Calculations with B3LYP in VASP 6.6.1 were run on 10 crystals of two elements, one at a time, to find one whose volume per atom reached 37.42 Å³ within 0.70 Å³.

Before the runs, the mean atomic mass of all candidates was available, as follows.

| candidate | structure | mean atomic mass (u) |
|---|---|---|
| HfB | rock salt | 94.65 |
| PbS | rock salt | 119.63 |
| HfN | zinc blende | 96.25 |
| GaSb | zinc blende | 95.74 |
| GaF | zinc blende | 44.36 |
| GaAs | rock salt | 72.32 |
| TlCl | CsCl type | 119.91 |
| InP | rock salt | 72.90 |
| InTe | rock salt | 121.21 |
| PbTe | rock salt | 167.40 |

The next candidate was chosen using earlier results for crystals of two elements, in which a higher mean atomic mass mostly came with a larger volume per atom.

Started with GaAs, which gave 20.28 Å³. Result too low. Moved to a higher mean atomic mass with PbTe (167.40 u): 36.95 Å³. That matched the target of 37.42 Å³ within the tolerance, and the search among crystals stopped here.